## Which of the crystals that contain gallium has the wanted maximum zone-centre phonon frequency without LO shift?

The question is which of 14 crystals that contain gallium has a maximum zone-centre phonon frequency without LO shift of 204.94 cm⁻¹, within 20.00 cm⁻¹. It is answered by calculating the maximum zone-centre phonon frequency without LO shift of the candidates one by one, with PET-OMat-S in UPET. From earlier calculations, the bulk modulus is already available for every candidate. These values are shown below.

```
candidate    structure  bulk modulus (GPa)
Ga3InSb4           R3m                39.6
La2GaIn         P4/mmm                48.5
SrGaNi2Si         I4mm                63.3
Mn6GaBi          P-6m2                70.9
GaIn4P5            R3m                60.2
AlGaInN3          P4mm               166.4
Ga2In5As3P4        R3m                56.2
MnGa2O4         spinel               156.5
Al3Ga3SbP5        P3m1                69.5
GaAlN2           P-4m2               180.2
Ga2InBiAs2        P3m1                41.5
Lu5Y2GaN8       P4/mmm               162.6
MnGa2Cu         P4/mmm               111.3
GaIn4Sb2As3        R3m                43.9
```

In earlier results for crystals that contain gallium, crystals with a higher bulk modulus mostly showed a higher maximum zone-centre phonon frequency without LO shift. Candidates are therefore picked with this trend in mind. The calculation is first made for Al3Ga3SbP5, giving 438.07 cm⁻¹. The result lies above the target. For this reason Ga3InSb4 is taken next, as its bulk modulus is lower (39.6 GPa). A value of 206.21 cm⁻¹ is obtained. Since the result is close enough to the target, 204.94 cm⁻¹, this crystal is taken as the answer.